Adjusting biaxial strain in the (0001) plane to reach a chosen Fermi velocity in WN (WC type)

Goal: a Fermi velocity of 7.614 ×10⁵ m/s (tolerance 0.020 ×10⁵ m/s) for WN (WC type), by adjusting the biaxial strain in the (0001) plane. Method: SCAN in VASP. The crystal structures were relaxed beforehand with LDA. Calculations can be carried out at -1, 0, +1 and +2 % and at no other setting.

I started at 0 % and obtained 7.732 ×10⁵ m/s. The value is above the target. To find the direction, I tried +2 %, which gave 7.484 ×10⁵ m/s.

A straight line through the last two runs reaches the target at about +1.0 %. The nearest available setting is +1 %, which gave 7.627 ×10⁵ m/s. The result lies within the tolerance of the target, so no further runs are needed.

The following table gives each run I performed, in the order in which it was done.

```
strain (%)  mean Fermi velocity (×10⁵ m/s)
0                                    7.732
2                                    7.484
1                                    7.627
```